For GaCo (CsCl type), the surface energy depends on the thickness of a film with (110) faces. Runs with PBE in CP2K find the thickness of a film with (110) faces that gives 1.45 J/m², within 0.01 J/m². Runs are possible only at 6.1, 8.1, 10.2 and 12.2 Å.

At 10.2 Å, the first run gives 1.42 J/m².
Below the target. One point gives no direction. Second run at 6.1 Å: 1.50 J/m².
Between 6.1 Å and 10.2 Å the value crosses the target. A run at 8.1 Å follows and gives 1.45 J/m².
This lies within the tolerance. The search is complete after three runs.